LiBr (rock salt): density against share of Li replaced by K

Task: find the share of Li replaced by K at which LiBr (rock salt) has a density of 3.647 g/cm³, within 0.040 g/cm³. The runs use PBEsol in VASP 6.6.1. We can run the calculation at 0, 25, 50, 75 and 100 % only.

At 25 %, the first run gives 3.149 g/cm³.

Too low. One point cannot show the direction. We try 0 % and get 3.643 g/cm³. That is close enough. The search took two runs.